### The biaxial strain in the (001) plane at which Nb2CN (P4/mmm) reaches a target volume per atom

At which biaxial strain in the (001) plane does the volume per atom of Nb2CN (P4/mmm) reach 10.70 Å³, within 0.02 Å³? PBEsol calculations in GPAW answer this. Only -1, -0.5, 0, +0.5 and +1 % are available as settings for the runs.

We start at +1 % and obtain 10.87 Å³. We know that stretching a crystal usually gives it more volume. With the current value too high, this points to 0 %, which yields 10.70 Å³. The result meets the target 10.70 Å³ within the tolerance, and we stop here after two runs.